Here is the search for a density of states near the Fermi level of 0.29 states/eV per atom, within 0.03 states/eV per atom, among 10 crystals that contain hafnium. Each candidate was calculated in turn with AM05 in ABINIT. Relaxation of the structures was done earlier, with r2SCAN.

Here are the known values of the mean atomic mass for all the candidates.

\begin{tabular}{lr}
\hline
candidate & mean atomic mass (u) \\
\hline
HfTa2NbMo4 (P4/mmm) & 127.1 \\
HfVW2Si4 (Pmm2) & 88.7 \\
HfNbW2Mo4 (P4/mmm) & 127.9 \\
HfW2MoSi5 (Cm) & 86.9 \\
HfNbRu2Mo4 (P4/mmm) & 107.2 \\
HfNbW2Si4 (Pmm2) & 93.9 \\
HfSiGe (Fdd2) & 93.1 \\
HfTiW2Si4 (Pmm2) & 88.3 \\
HfTaSi (P3\_212) & 129.2 \\
Zr2Hf2CN3 (P3m1) & 74.2 \\
\hline
\end{tabular}

The guide here was a trend from earlier results for crystals that contain hafnium, in which a higher mean atomic mass mostly comes with a higher density of states near the Fermi level. I started with HfNbRu2Mo4, which gave 1.10 states/eV per atom. The value was above the target. Going to a lower mean atomic mass meant HfW2MoSi5, at 86.9 u, which gave 0.07 states/eV per atom. Going by a straight line through the last two results, a mean atomic mass of about 91.2 u should hit the target. That made HfSiGe, with 93.1 u, the next choice, and it gave 0.31 states/eV per atom. That puts it within the tolerance, so I stopped the search with this crystal.